Calculations with PBE+D3(BJ) in GPAW 26.7.0 are used to determine the biaxial strain in the (0001) plane at which the density of Pt3Se5S (P3m1) equals 9.64 g/cm³, within a tolerance of 0.01 g/cm³. Runs are available at 0, +1, +2 and +3 % and at no other settings.

The run at 0 % serves as a starting point and gives 9.69 g/cm³. The value obtained so far is too high. Since stretching a crystal usually lowers its density, the next run uses +1 %, which gives 9.63 g/cm³. This result lies within the tolerance of the target, and the search ends here.